The volume per atom of 11 crystals that contain calcium is calculated one by one with PBE in VASP until one comes within 0.3 Å³ of 18.6 Å³. Each candidate's mean atomic mass is known beforehand and is shown in the following table.

| candidate | mean atomic mass (u) |
|---|---|
| BaCaLuAsO6 (F-43m) | 52 |
| CaCeZr2O7 (Imma) | 43 |
| CaMn4Pd (Cmc2_1) | 61 |
| Ca4ZnO5 (I4/m) | 31 |
| CaGaNi2Si (I4mm) | 51 |
| CaMgH4 (P2_1/m) | 11 |
| Ca2Cr6P5 (I4/mmm) | 42 |
| CaReH9 (P6_3/mmc) | 21 |
| CaV4CuO12 (P-1) | 28 |
| Ca3Co2Pt2P4 (P-3m1) | 68 |
| CaMnSb2 (P4/nmm) | 85 |

Earlier results for crystals that contain calcium show that those with a higher mean atomic mass mostly have a larger volume per atom. This guides the choice of the next candidate. BaCaLuAsO6 is calculated first. Its volume per atom is 13.2 Å³. This is below the target, and CaMnSb2 is chosen next for its higher mean atomic mass of 85 u. It yields 25.5 Å³. A straight line through the last two results puts the target at a mean atomic mass of about 66 u. Of the candidates left, Ca3Co2Pt2P4 comes nearest (68 u), and it gives 18.6 Å³. With this, the search has found the crystal it was looking for after three runs.